Among 8 crystals that contain sulfur, we look for one whose maximum zone-centre phonon frequency without LO shift is 312.85 cm⁻¹, to within 5.00 cm⁻¹. Each candidate is calculated separately with PET-MAD-S 1.6, using UPET. The following table shows the mean atomic mass for all candidates, taken as known.

| candidate | mean atomic mass (u) |
|---|---|
| LiGaS2 (P3m1) | 35.2 |
| Mg4CdS5 (R3m) | 37.0 |
| MgAlInTe2S2 (C2) | 69.3 |
| In2TeS (Fmmm) | 97.3 |
| GeSnTeS (Cm) | 87.8 |
| NaCu2SbS4 (I-42m) | 50.0 |
| MgZn2CdS4 (P3m1) | 49.5 |
| V2SeS (Imm2) | 53.2 |

For crystals that contain sulfur, earlier results suggest a simple trend: the mean atomic mass and the maximum zone-centre phonon frequency without LO shift tend to move in opposite directions, so a higher mean atomic mass mostly means a lower maximum zone-centre phonon frequency without LO shift. We let this trend guide the search.

We begin with NaCu2SbS4, which gives 345.92 cm⁻¹. This is too high, so we turn to a crystal with a higher mean atomic mass: V2SeS, whose mean atomic mass is 53.2 u. It gives 339.04 cm⁻¹. Since the value is too high, the next candidate should have a higher mean atomic mass. We take MgAlInTe2S2, with 69.3 u, which gives 428.85 cm⁻¹. This result for MgAlInTe2S2 lies further from the target, which the rule of thumb did not predict. So the mean atomic mass is only part of the picture, and we carry on. We are above the target, and a crystal with a higher mean atomic mass comes next: In2TeS, at 97.3 u. Its result is 309.45 cm⁻¹. With this, the target of 312.85 cm⁻¹ is met, and the search among the crystals ends.